## A crystal with a set bulk modulus, sought among crystals of four elements

The task is to find, among 11 crystals of four elements, a crystal whose bulk modulus is 50.5 GPa, with a tolerance of 5.0 GPa. Each candidate is calculated in turn using PET-OMat-S in UPET 0.3.1. The following table shows the mean nearest-neighbour distance of the candidates, as found in earlier calculations.

| candidate | mean nearest-neighbour distance (Å) |
|---|---|
| Fe6Si3GeSn2 (P-6m2) | 2.42 |
| Ti4Cr2CN (P-3m1) | 2.26 |
| Zr2TiMoB8 (Pmmm) | 2.02 |
| Mg2Zn2Te3S (Pmm2) | 2.57 |
| AlCdAsSe (R3m) | 2.51 |
| Sc3B5AsP7 (Pm) | 2.06 |
| SiGeSn2N4 (Cm) | 1.91 |
| AlInAsP (Pmm2) | 2.48 |
| Mg3Zn2CdS6 (P3m1) | 2.42 |
| ZnGeB2C (Pmn2_1) | 1.88 |
| Si4GeSn2C5 (Pm) | 1.97 |

The choice is guided by earlier results for crystals of four elements, in which those with a larger mean nearest-neighbour distance mostly have a lower bulk modulus. For the first candidate, Ti4Cr2CN, the bulk modulus comes out at 179.3 GPa. The result is above the target. We therefore move to a larger mean nearest-neighbour distance and take Mg2Zn2Te3S (2.57 Å), which gives 41.1 GPa. The last two results, taken on a straight line, point to a mean nearest-neighbour distance of about 2.55 Å. We therefore take AlCdAsSe, whose mean nearest-neighbour distance of 2.51 Å is nearest, and obtain 53.9 GPa. This crystal is therefore the one we were looking for, and no further candidates need checking.